At which number of layers does the electron affinity of WS2 (P6_3/mmc) come to 4.28 eV, to within 0.01 eV? Calculations with rev-vdW-DF2 in Quantum ESPRESSO 7.5 are used to find out. Runs are limited to 1, 2, 3 and 4 layers.

A first calculation at 3 layers yields 4.24 eV. The result falls short of the target. A second run at 4 layers, needed to establish the direction, yields 4.28 eV. The deviation from the target is within the tolerance, which ends the search.